**Searching crystals that contain iron for a chosen density**

Among 12 crystals that contain iron, we search for one with a density of 14.987 g/cm³, within 0.400 g/cm³, calculating each candidate in turn with r2SCAN in VASP 6.6.1.

The following table gives the known mean atomic mass of each candidate.

| candidate | structure | mean atomic mass (u) |
|---|---|---|
| ZrNbFe2 | Amm2 | 73.95 |
| Li3Fe3PdO8 | R-3m | 28.18 |
| CdFe6Si | R-3m | 59.45 |
| Fe6CoPt | P4/mmm | 73.64 |
| Fe2CoGe | F-43m | 60.81 |
| Mn5FeSi2 | Amm2 | 48.34 |
| Fe2Ni4Ir3 | Imm2 | 102.57 |
| Sc2Al4FeGe2 | I4/mmm | 44.33 |
| FeCu3 | Fm-3m | 61.62 |
| FeRe2B2 | P4/mbm | 89.98 |
| FeAgPt2 | P4/mmm | 138.47 |
| FePd | CsCl type | 81.13 |

The search draws on a trend in earlier results for crystals that contain iron. Those with a higher mean atomic mass mostly show a higher density.

The first candidate is Mn5FeSi2, and its density comes out at 6.410 g/cm³. To raise the value, we try Fe2Ni4Ir3, with a mean atomic mass of 102.57 u, which is higher. It returns 13.850 g/cm³. The result falls short. The next candidate, FeAgPt2, has a higher mean atomic mass of 138.47 u and yields 15.193 g/cm³. The result meets the target of 14.987 g/cm³, so this crystal is the answer.